The target was a density of 5.678 g/cm³ for Sr2TiSnO6 (Fm-3m), with a tolerance of 0.004 g/cm³, and the setting to find was the strain along [110] under uniaxial stress. All runs used rigid-ion Morse in LAMMPS. The set of settings open to calculation was 0, +1, +2 and +3 %, and nothing else.

My first run was at 0 %. It gave 5.709 g/cm³. Since stretching a crystal usually lowers its density and the current value was too high, the next run went to +1 %. That run gave 5.680 g/cm³. That matched the target of 5.678 g/cm³ within the tolerance, so I stopped.